I wanted to find the biaxial strain in the (001) plane at which LaAlO3 (cubic perovskite) has an in-plane stress of 7.34 GPa (tolerance 0.80 GPa), so I ran VASP with optB86b-vdW at several settings. Any run I do has to be at one of -2, -1, +1 and +2 %, as no other settings are possible.

I began with +1 %, which gave 3.71 GPa. The last result was too low, and since more stretching needs more tensile stress, +2 % was the sensible next setting. That run gave 7.06 GPa. This is close enough to 7.34 GPa, and the search ended with that run.